Here the goal is a volume per atom of 12.9 Å³ for LiZn3B (P6/mmm), within 0.1 Å³, and the setting to vary is pressure. All runs use PBE in GPAW 26.7.0. As for the grid, it covers 0, 3, 6, 9 and 12 GPa and nothing in between, since no other settings could be run.

Starting at 0 GPa, the result is 13.9 Å³.
So far the result is too high, and pressure lowers the volume per atom. That points to 3 GPa, and running it gave 13.3 Å³.
Drawing a straight line through the last two points puts the target near 5.0 GPa. At 6 GPa, the closest setting available, the result is 12.9 Å³.
Close enough: the result is within tolerance, and three runs were needed in total.